# Tuning the mean nearest-neighbour distance of Ti3Co3Si2Ge (P-62m) by strain along [1-100] under uniaxial stress

Calculations with PBE in VASP were used to determine at which strain along [1-100] under uniaxial stress the mean nearest-neighbour distance of Ti3Co3Si2Ge (P-62m) came to 2.4208 Å, within 0.0005 Å. Only the settings -1, 0, +1 and +2 % were available for the runs.

At 0 %, the first run gave 2.4183 Å.

At this stage the result was too low. It is known that stretching a crystal usually moves its atoms apart, so the search moved to +1 %. There the value was 2.4195 Å.

A straight line through the last two runs reached the target at about +2.1 %. The nearest available setting was +2 %, which gave 2.4209 Å.

Since this fell within the tolerance, the search stopped after three runs.